Aim: find the pressure at which AlInAsP (Pmm2) has a lattice parameter a of 4.043 Å, within 0.001 Å. The runs use PET-OMat-S+D3(BJ) in UPET 0.3.1. Runs can only be done at 0, 0.5, 1 and 1.5 GPa. Nothing in between is available.

We begin at 1.5 GPa, which gives 4.035 Å. Current result too low. Physically, pressure usually shortens the lattice parameters. That points towards 0.5 GPa, which returns 4.052 Å. By a linear estimate the target sits at about 1.03 GPa, so the next run is at the nearest available setting, 1 GPa. Result: 4.043 Å. This meets the target of 4.043 Å to within the tolerance, and the search ends.